## Selecting among crystals of space group Pm by longitudinal speed of sound

Calculations with SevenNet at the SevenNet-0 level are applied to 10 crystals of space group Pm, one at a time, to find a crystal whose longitudinal speed of sound is 5.117 km/s within 0.060 km/s. Earlier calculations provide the mean nearest-neighbour distance for every candidate, as summarised below.

\begin{tabular}{lr}
\hline
candidate & mean nearest-neighbour distance (Å) \\
\hline
Zn2CdCuO4 & 2.01 \\
Lu3InO6 & 2.15 \\
AlGaSbP & 2.47 \\
Zr4Pt3RuSi4 & 2.58 \\
CuAgPdSn & 2.76 \\
In6Sb2AsP3 & 2.64 \\
Ga3InSb2As2 & 2.59 \\
NiCu4AgSn2 & 2.64 \\
Zr3HfSi4 & 2.60 \\
Ni6Pd2SiGe7 & 2.39 \\
\hline
\end{tabular}

Earlier results for crystals of space group Pm point to a common trend: where the mean nearest-neighbour distance is larger, the longitudinal speed of sound is mostly lower. This relation guided the choice of candidates.

The first calculation, for CuAgPdSn, returns 3.603 km/s.

The value lies below the target, which points to a candidate whose mean nearest-neighbour distance is smaller. For Lu3InO6, with 2.15 Å, the result is 4.935 km/s.

A straight line through the last two results puts the target at a mean nearest-neighbour distance of about 2.07 Å. Of the remaining candidates, Zn2CdCuO4 comes nearest with 2.01 Å, and it gives 5.114 km/s.

As this result meets the target within the tolerance, this crystal is the one being looked for, and the search was complete after three runs.